Biaxial strain in its plane as a control on the band gap of GaS (single layer)

The task was to find the biaxial strain in its plane that brought the band gap of GaS (single layer) to 3.752 eV, within 0.060 eV. Calculations were done with PBE0 in the unnamed plane-wave code. All structures had first been relaxed with PBE. The search was limited to the settings for which runs were possible, namely 0, +1.2, +2.4 and +3.6 %.

A first run at +2.4 % gave 3.259 eV. As the value was too low and the direction unclear, we made a second run at +1.2 %. The result was 3.560 eV. From a straight line through the last two points, the target lay at about +0.4 %. The run at 0 %, the nearest setting, gave 3.873 eV. No available setting reached the target of 3.752 eV within the tolerance. It lay between the results for the neighbouring settings 0 % and +1.2 %, of which 0 % was closer at 3.873 eV. Drawing a straight line between the two gave about +0.5 %.